Finding the share of Ge replaced by C at which Si7Ge8Sn (F-43m) reaches a target mean nearest-neighbour distance

The task is to bring the mean nearest-neighbour distance of Si7Ge8Sn (F-43m) to 2.252 Å, within 0.030 Å, by changing the share of Ge replaced by C. Each run is an LDA calculation in the unnamed plane-wave code. The choice is limited to 0, 12.5, 62.5, 87.5 and 100 %. A run at a setting in between is not possible.

We begin with 62.5 % and obtain 2.008 Å. The value is too low. We do not yet know the direction, so a second run is made at 87.5 %. The result is 1.937 Å. The direction was wrong. We turn around and try 0 %. It gives 2.393 Å. A straight line through the last two runs reaches the target at about 27 %. The nearest available setting is 12.5 %. It gives 2.250 Å. The value matches 2.252 Å within the tolerance, and no further run is needed.